### Tuning the mean nearest-neighbour distance of Zr3HfO8 (Pmm2) through the biaxial strain in the (100) plane

To find the biaxial strain in the (100) plane at which Zr3HfO8 (Pmm2) attains a mean nearest-neighbour distance of 2.0707 Å, within 0.0006 Å, we performed a series of PET-OMat-S calculations with UPET. Since runs are possible only at 0, +0.8, +1.6 and +2.4 %, the answer is restricted to these values.

The first calculation, at 0 %, gives 2.0720 Å. With the first run at the edge of the range giving too high a value, the search could continue in one direction only, and the run at +0.8 % then gave 2.0692 Å. The target of 2.0707 Å falls between the results obtained at 0 % and +0.8 %, which are neighbours among the available settings. Neither result is within the tolerance, however, and the search therefore found no setting. The closest is 0 %, which gave 2.0720 Å, while linear interpolation puts the crossing at about +0.37 %.